## Finding a crystal with a given minimum direct gap among crystals that contain carbon

We search 10 crystals that contain carbon for one with a minimum direct gap of 4.271 eV, within 0.200 eV. One candidate at a time is calculated with r2SCAN in Quantum ESPRESSO. All structures had first been relaxed with PBEsol. The properties were then calculated with another method. The table below lists the mean atomic mass of each candidate, which is already known.

```
candidate    structure  mean atomic mass (u)
CO2                 C2                 14.67
SiC               P3m1                 20.05
Al4C3             R-3m                 20.57
Na2Mg2CS          P4mm                 23.11
NbAlC2          P6_3mc                 35.98
SiC        zinc blende                 20.05
ZnCO3             R-3c                 25.08
HfSiC2          P6_3mc                 57.65
LiC               Immm                  9.48
ZnSiCS            P3m1                 34.38
```

Among crystals that contain carbon, a higher mean atomic mass mostly goes with a smaller minimum direct gap, as earlier results show. We use this to choose among the candidates.

1. The first candidate is NbAlC2. Its minimum direct gap comes out as 0.568 eV.
2. Too low. Following the rule of thumb, we pick CO2, with a lower mean atomic mass of 14.67 u. The result is 8.358 eV.
3. Linear estimate: a mean atomic mass of about 25.85 u. Nearest candidate left: ZnCO3, with 25.08 u. Result: 5.354 eV.
4. Linear estimate from the last two results: mean atomic mass about 28.83 u. The nearest remaining candidate, ZnSiCS at 34.38 u, gives 2.466 eV.

The search ends here without a match. From the results so far and the rule that guided the search, the wanted crystal should have a mean atomic mass between 25.08 u and 34.38 u. None of the untried candidates falls in that range. The closest result was that of ZnCO3, at 5.354 eV.